The aim is to find, among 10 crystals of space group C2/m, one with a transverse speed of sound of 5.944 km/s within 0.080 km/s. Candidates are calculated one at a time with PET-OMat-S in UPET 0.3.1.

The volume per atom of every candidate is known from previous calculations and is tabulated as follows.

| candidate | volume per atom (Å³) |
|---|---|
| AlCo2Ni | 11.4 |
| Ti5VC6 | 10.0 |
| Si5Pb | 23.3 |
| TiMo2SnS8 | 21.1 |
| MgCo2Sn2S2 | 17.8 |
| Pb6Te3Se2S | 32.1 |
| TiTaAl2C4 | 10.3 |
| Hf4CN3 | 11.9 |
| Li4NiPdAs4 | 17.7 |
| CoNi2 | 10.8 |

Within crystals of space group C2/m, earlier data show that crystals with a larger volume per atom mostly have a lower transverse speed of sound. This is used to direct the search.

First, TiTaAl2C4 is calculated, giving 4.088 km/s. The value lies below the target. The next candidate has a smaller volume per atom: Ti5VC6, at 10.0 Å³, which gives 5.914 km/s. The crystal therefore meets the requirement, and the search stops after two runs.